# Finding the biaxial strain in the (0001) plane that gives TaCo6W (P-6m2) a chosen density

The question here is at which biaxial strain in the (0001) plane the density of TaCo6W (P-6m2) reaches 13.34 g/cm³, within 0.02 g/cm³. I answered it with LDA calculations in GPAW 26.7.0. Runs are possible only at the following settings: -0.75, 0, +0.75 and +1.5 %.

The first run, at -0.75 %, gives 13.62 g/cm³.
So far the result is too high. Since stretching a crystal usually lowers its density, the next setting should be 0 %. The run with 0 % gives 13.48 g/cm³.
I drew a straight line through the last two results. It meets the target at about +0.75 %. The nearest setting is +0.75 %, which gives 13.34 g/cm³.
This is within the tolerance. The search is complete.